For Li2AlGaO4 (Pc), the biaxial strain in the (001) plane is changed until the mean nearest-neighbour distance is 1.857 Å, within 0.001 Å. All runs are done with PBEsol in VASP 6.6.1. Only the values 0, +1, +2 and +3 % can be sampled in the calculations.

The starting point is +2 %. It gives 1.853 Å.

The value is too low at this point. We moved to +3 %, since stretching a crystal usually moves its atoms apart. The new value is 1.857 Å. This result lies close enough to the target of 1.857 Å. The search stops after two runs.